Question: at which biaxial strain in the (001) plane does the strain normal to the plane of Pb4TeSe2S (C2/m) reach 1.02 %, within 0.10 %? The answer is obtained from PET-OMAD-S calculations in UPET 0.3.1. Calculations are available only at -1.5, -0.75, +0.75 and +1.5 %.

Run 1: −0.75 %, result 0.70 %.

It is known that a crystal that is stretched in a plane usually gets thinner across it. As the value so far is too low, the search continued with −1.5 %. The result was 1.42 %. Neither −1.5 % nor −0.75 % gives a result within the tolerance, although the target 1.02 % lies between their results and no setting lies between them. The better of the two is −0.75 %, at 0.70 %. The linear estimate for the target is about −1.08 %.